### Picking from films that contain vanadium by density of states near the Fermi level

Search among 16 films that contain vanadium for a density of states near the Fermi level of 0.61 states/eV per atom, tolerance 0.03 states/eV per atom. Each candidate run separately with PBEsol in the unnamed code. The table lists the mean nearest-neighbour distance for each candidate. These values come from earlier calculations.

\begin{tabular}{lrrr}
\hline
candidate & crystal structure & film & mean nearest-neighbour distance (Å) \\
\hline
Ti3Ta2VC3(11-20) & – & 9 Å, V at the surface & 2.043 \\
VW3Si6Ge2(100) & C2/m & 3.9 Å & 2.468 \\
TaVO4(010) & Cmmm & 6.7 Å & 1.920 \\
Hf2V2SeO7(010) & – & 13 Å, Se at the surface & 1.991 \\
VNiPt(110) & Pmmm & 8.5 Å & 2.482 \\
Hf2V2CN3(010) & C2/m & 4.6 Å & 2.026 \\
V4Pd5(001) & I4/mmm & 7.4 Å & 2.509 \\
VWN2(100) & Imm2 & 9.8 Å & 2.052 \\
V3Cu2(001) & I4/mmm & 13.7 Å & 2.517 \\
Nb5V2(100) & C2/m & 9.3 Å & 2.545 \\
VAlCo2(110) & Heusler & 6.0 Å & 2.385 \\
Ta2VC3(010) & Immm & 8.7 Å & 2.076 \\
VGaC2(11-20) & P3m1 & 5.1 Å & 1.857 \\
HfVN2(11-20) & P-6m2 & 7.1 Å & 1.992 \\
ZrVC2(10-10) & R-3m & 5.4 Å & 1.986 \\
VNi2(100) & Immm & 3.7 Å & 2.345 \\
\hline
\end{tabular}

We pick using a trend seen before in films that contain vanadium. Those with a larger mean nearest-neighbour distance mostly have a higher density of states near the Fermi level. The trend is not assumed beyond films that contain vanadium. Run 1 is ZrVC2(10-10). Its density of states near the Fermi level comes out at 0.53 states/eV per atom. Under target, so larger mean nearest-neighbour distance next. Candidate Ti3Ta2VC3(11-20), mean nearest-neighbour distance 2.043 Å. Result: 0.83 states/eV per atom. Linear estimate for mean nearest-neighbour distance: 2.001 Å. HfVN2(11-20) is closest among those left, with 1.992 Å. Value 0.61 states/eV per atom. Result for HfVN2(11-20) is 0.61 states/eV per atom, close enough to 0.61 states/eV per atom. Search ends after three runs.